### Search over share of Zr replaced by Nb for a target lattice parameter a in ZrN (rock salt)

This search looks for the share of Zr replaced by Nb at which ZrN (rock salt) has a lattice parameter a of 4.5746 Å, within 0.0020 Å. Each run uses PBE in VASP 6.6.1. Runs are available only at 0, 6.25, 12.5 and 25 %.

The first run, at 25 %, gives 4.5517 Å. The starting setting was the most extreme one available. Its value fell short of the target. Settings on the far side do not exist, so the search moved the other way. With 12.5 %, the value is 4.5734 Å. The target of 4.5746 Å is reached within the tolerance. The search ends here after two runs.